# Determination of the share of Al replaced by Ga at which AlAgS2 (P3m1) attains a specified density

A value of the share of Al replaced by Ga is sought for which AlAgS2 (P3m1) has a density of 5.1 g/cm³, within 0.1 g/cm³. The density is calculated with r2SCAN using VASP. The available settings are restricted to 0, 33.3, 66.7 and 100 %.

The first run, at 100 %, gives 5.3 g/cm³.

At the outermost setting used in the first run, the value came out too high, which leaves only the settings on one side. Of these, 33.3 % is taken next and gives 4.8 g/cm³.

On a straight line through the last two results the target lies near 73 %. This is approximated by 66.7 %, which gives 5.1 g/cm³.

Agreement with the target within the tolerance is reached, and the search is closed, three runs having been made.

All runs are summarised in the following table, in chronological order.

```
share replaced (%)  density (g/cm³)
100                             5.3
33.3                            4.8
66.7                            5.1
```